**Lattice parameter a of SiCO4 (Cmmm) as a function of pressure**

Problem: find the pressure at which the lattice parameter a of SiCO4 (Cmmm) reaches 5.82 Å within 0.01 Å. The lattice parameter a is calculated with PBEsol+D3(BJ)-ATM in the unnamed code. Runs can be performed at 0, 5, 10, 15 and 20 GPa, and at no other setting.

At 0 GPa the calculation yields 5.94 Å. It is known that pressure usually shortens the lattice parameters. With the present value too high, the next run uses 5 GPa and gives 5.82 Å. With this result the target of 5.82 Å is reached within the tolerance, and the search stops.